Strain along [0001] under uniaxial stress and the volume per atom of ScNi6AsP3 (P-6m2)

For ScNi6AsP3 (P-6m2), the question was at which strain along [0001] under uniaxial stress its volume per atom would equal 12.238 Å³, within 0.010 Å³. It was answered with WC calculations run in SIESTA. The settings open to the runs were limited to -2.4, -1.2, 0, +1.2 and +2.4 %.

The first run, at -2.4 %, gave 12.148 Å³. At this point the result was too low. It is known that stretching a crystal usually gives it more volume, so the search moved to 0 %. This gave 12.236 Å³. That value was close enough to 12.238 Å³, and the search stopped there, having taken two runs.